To find out at which volume per atom the pressure of BP (zinc blende) equals 7.3 GPa to within 0.8 GPa, a series of BLYP+D3(BJ) calculations was run in VASP. Only the settings 10.981, 11.432, 11.448, 11.682 and 12.149 Å³ were available for the runs.

I started with a run at 11.448 Å³, which gives -0.4 GPa. Physics gives a clear hint here: a smaller volume means a higher pressure. With the value too low, the next setting to try was 11.432 Å³, and it produced -0.2 GPa. From a linear estimate based on the last two runs, the target should be reached at about 10.832 Å³. Running at the nearest available setting, 10.981 Å³, gives 7.1 GPa. This is close enough to the target of 7.3 GPa, so the search ended after three runs.

All the runs discussed so far are summarised below in the sequence in which they were performed.

\begin{tabular}{lr}
\hline
volume per atom (Å³) & pressure (GPa) \\
\hline
11.448 & -0.4 \\
11.432 & -0.2 \\
10.981 & 7.1 \\
\hline
\end{tabular}